### Crystals of three elements: finding a match for a target elastic constant C33

Out of 12 crystals of three elements, which one has an elastic constant C33 of 83 GPa, within 10 GPa? We calculate elastic constant C33 one candidate at a time with PBEsol in the unnamed code. The table below collects the volume per atom of the candidates, as found in earlier calculations.

| candidate | structure | volume per atom (Å³) |
|---|---|---|
| Li3BiTe3 | R3c | 27.3 |
| Ba3Ta2O8 | R-3m | 17.1 |
| ThMn2Ge2 | I4/mmm | 16.9 |
| NaTaO2 | P6_3/mmc | 10.8 |
| MgTiSe3 | R-3 | 21.6 |
| Pb2SeS | R-3m | 27.0 |
| ZnNiPb2 | P-3m1 | 20.7 |
| Ta2NbP3 | P-3m1 | 15.8 |
| SrAgAs | P4_2/mmc | 30.8 |
| WSiC2 | P6_3mc | 11.5 |
| Cu2PtW | P4/mmm | 13.5 |
| MgCo3O4 | P4/mmm | 9.1 |

Here's a helpful pattern: among crystals of three elements, the volume per atom and the elastic constant C33 tend to move in opposite directions. A larger volume per atom mostly means a lower elastic constant C33. First up is ZnNiPb2: 122 GPa. Since the result is above the target, we pick MgTiSe3 with its larger volume per atom of 21.6 Å³. That gives 99 GPa. The value being too high, the search turns to Pb2SeS, which has a larger volume per atom (27.0 Å³). Its calculated value is 81 GPa. So the search stops here: this crystal is the one, found after three runs.